### A crystal of the required elastic constant C44 among crystals of space group P-6m2

Out of 13 crystals of space group P-6m2, the aim was to find one with an elastic constant C44 of 173 GPa, allowing 3 GPa. Candidates were calculated one after another with PET-MAD-S 1.6 in UPET.

Before the search, we gathered the volume per atom of each candidate from earlier calculations:

| candidate | volume per atom (Å³) |
|---|---|
| Ba2AuPtAs2 | 26.7 |
| InAg2Sb | 23.2 |
| Pt4GeSn | 16.2 |
| Cs3BrCl2 | 44.3 |
| SnPbBi2 | 40.0 |
| Na6BiP | 26.8 |
| WMo3N4 | 10.1 |
| Na2BrN | 21.2 |
| Li2AgSbO4 | 13.2 |
| CuPd2Sb | 18.1 |
| Ga2CuGeN4 | 10.9 |
| Rb4PBr | 37.7 |
| Cs3IBr2 | 51.5 |

Among crystals of space group P-6m2, earlier results showed that the elastic constant C44 was mostly lower where the volume per atom was larger. The search followed this trend.

1. We began with Ba2AuPtAs2 and obtained 28 GPa.
2. Since the value was below the target, the search moved to a smaller volume per atom with WMo3N4, at 10.1 Å³, which gave 175 GPa.

This crystal met the target within the tolerance, and the search ended after two runs.